## Control of the band gap of MgZnHgTe3 (Imm2) by biaxial strain in the (001) plane

We searched for the biaxial strain in the (001) plane at which the band gap of MgZnHgTe3 (Imm2) equals 2.09 eV to within 0.01 eV. All runs used PBE0@PBE as implemented in GPAW. The geometries come from an earlier relaxation with r2SCAN. The calculations are limited to -2, -1, 0, +1 and +2 %.

A first calculation at 0 % yielded 2.12 eV.
Since one run alone gives no direction and the value was too high, a second run followed at -1 %. It yielded 2.13 eV.
The last two runs define a straight line that meets the target at roughly +3.0 %. The nearest setting we could use was +2 %, and it gave 2.00 eV.
Since the results at 0 % and +2 % bracket the target, we next ran at +1 %, which lies between them, and obtained 2.09 eV.
This lies within the tolerance of the target value. No further runs are needed.